**Exercise: finding a target ionisation energy among sheets that contain tellurium**

Among 11 sheets that contain tellurium, which one has an ionisation energy of 5.001 eV, to within 0.050 eV? Each candidate is calculated in turn with PBE+D3(BJ), using CP2K. From previous calculations we already know the band gap of each candidate. These values are collected in the following table.

```
candidate             form  band gap (eV)
Sb2TeSe2      single layer            0.7
Bi2Te2Se          2 layers            0.5
Li2TeO3           2 layers            3.3
Bi2Sb4Te6Se3  single layer            0.9
BiSbTe3           3 layers            0.3
Bi4Sb2Te9         2 layers            0.4
Ga4TeSe2S         2 layers            1.3
In2TeS        single layer            1.6
Sb2Te3            3 layers            0.3
BiSb5Te9      single layer            0.7
Bi2Te2S           3 layers            0.5
```

To guide the choice, we rely on earlier results for sheets that contain tellurium: where the band gap is larger, the ionisation energy is mostly higher as well.

The first candidate is Sb2Te3, whose ionisation energy comes out at 4.694 eV. To bring the value up, we pick a crystal with a larger band gap: Sb2TeSe2, at 0.7 eV. This gives 5.663 eV. A straight line through the last two results puts the target at a band gap of about 0.4 eV. Of the remaining candidates, Bi4Sb2Te9 comes nearest (0.4 eV), and it gives 4.100 eV. Since the value is too low, we try Bi2Te2Se, whose band gap is larger at 0.5 eV. The result is 4.968 eV. This crystal meets the requirement, so no further candidates need to be checked.